A wanted volume per atom and where to find it among crystals of space group Pmm2

We now ask which of 8 crystals of space group Pmm2 has a volume per atom of 12.360 Å³, within 0.500 Å³, calculating the volume per atom for one candidate at a time with rev-vdW-DF2 in VASP 6.6.1.

As a guide, the following table gives the known mean atomic mass of each candidate.

```
candidate  mean atomic mass (u)
W3MoSe8                     107
Cu2GeSnO6                    41
HfSiC2                       58
Cr2SeI2O                     75
MoSn3Se8                     90
AlGaSbAs                     73
TlMo2BiO6                    70
NbWMo2S8                     60
```

Earlier results for crystals of space group Pmm2 show that those with a higher mean atomic mass mostly have a larger volume per atom, and this guides our choice among the candidates.

Beginning with AlGaSbAs, we find a volume per atom of 26.404 Å³. Since the result is too high, Cu2GeSnO6 comes next. Its mean atomic mass of 41 u is lower. The calculation gives 12.285 Å³. With this result inside the tolerance, we have found the crystal we were looking for.